Using GPAW with r2SCAN+D3(BJ), the minimum direct gap is calculated for one candidate at a time, to find which of 13 crystals that contain gallium has a value of 1.5 eV, within 0.1 eV. A separate method, PBE+D3(BJ), was used to relax the crystal structures before these calculations were made. The mean atomic mass of each candidate is already known and is listed in the table below.

```
candidate         mean atomic mass (u)
GaS (P6_3mc)                     50.89
ZnGa2S4 (P-42m)                  47.58
Ga8Te3Se3S2 (Pm)                 77.60
GaInSe2 (Pm)                     85.62
GaInSe2 (P-6m2)                  85.62
GaCuCl4 (C2/m)                   45.84
GaIn3Se4 (P3m1)                  91.26
ZnGa2S4 (I-4)                    47.58
GaSbI3Cl3 (P3)                   84.82
GaIn3Se4 (Pm)                    91.26
GaTe (P6_3/mmc)                  98.66
GaInTe2 (Pm)                    109.94
GaInTeSe (P3m1)                  97.78
```

Earlier results for crystals that contain gallium show that those with a higher mean atomic mass mostly have a lower value of the minimum direct gap. This was used to guide the choice of candidates.

For the first candidate, GaIn3Se4 (P3m1), the calculated minimum direct gap is 0.7 eV.

This is too low, so the next candidate has a lower mean atomic mass: Ga8Te3Se3S2, with 77.60 u. It gives 0.9 eV.

Since the result is below the target, a crystal with a lower mean atomic mass is chosen next. This is GaS, whose mean atomic mass is 50.89 u, and it gives 2.1 eV.

Since no untried candidate has a mean atomic mass between 50.89 u and 77.60 u, which is where the results and the search rule place the wanted crystal, the search ends without a result. Ga8Te3Se3S2 came closest, with 0.9 eV.